**Search among crystals that contain yttrium for a set band gap**

Goal: among 8 crystals that contain yttrium, find one with a band gap of 5.01 eV (tolerance 0.10 eV). Each candidate is calculated separately in GPAW 26.7.0 at the HSE06@PBE level. Geometries come from an earlier relaxation with PBEsol.

Candidates with their known mean atomic mass:

| candidate | mean atomic mass (u) |
|---|---|
| Y3AlN4 (P3m1) | 43.72 |
| YGaO3 (I4/mcm) | 41.33 |
| Y3NbO7 (Cmcm) | 42.87 |
| La3YAl4O12 (Im-3m) | 40.28 |
| YBiSbBrO4 (I4/mmm) | 70.44 |
| YAlGa2As4 (Pm) | 69.38 |
| La3Y3TaNbO14 (P1) | 53.70 |
| Y2WSiO8 (I-4) | 43.14 |

Among crystals that contain yttrium, a higher mean atomic mass mostly goes with a smaller band gap, according to earlier results. The choice follows this.

1. The first calculation, for YAlGa2As4, gives 0.82 eV.
2. To bring the value up, La3YAl4O12 is chosen (mean atomic mass 40.28 u, lower). Result: 5.06 eV.

Match found. The search ends with this crystal.